The question is which share of Ti replaced by Hf brings the volume per atom of TiN (rock salt) to 9.69 Å³, within 0.10 Å³. It is answered by LDA calculations carried out with the unnamed plane-wave code. Runs are available at 0, 25, 50, 75 and 100 % and at no intermediate or further settings.

The first calculation is done at 0 % and gives 9.07 Å³. The first run used a setting at one end of the available range, and the result was too low. Only settings on one side are therefore left, and 50 % was run next. It gave 10.24 Å³. A straight line through the last two runs reaches the target at about 26 %. The nearest available setting is 25 %, which gives 9.69 Å³. This is sufficiently close to the target of 9.69 Å³, so the search ends after three runs.

The table below records each of the runs described above in the sequence in which they were carried out.

```
share replaced (%)  volume per atom (Å³)
0                                   9.07
50                                 10.24
25                                  9.69
```